The question here is which share of Br replaced by Cl gives CsSnBr3 (Pnma) a volume per atom of 35.046 Å³, within 0.200 Å³, and we settled it with PBEsol calculations in the unnamed plane-wave code. Calculations are available only at 0, 16.7, 58.3, 91.7 and 100 %, so the answer is limited to these settings.

The first run, at 91.7 %, gives 31.398 Å³. This is too low, and since one run does not show which way to go, we made a second run at 16.7 %, which gives 35.115 Å³.

That is close enough to the target, 35.046 Å³, and the search stops here after two runs. Interpolated between the calculated points, the value would be exactly 35.046 Å³ at around 18.09 %.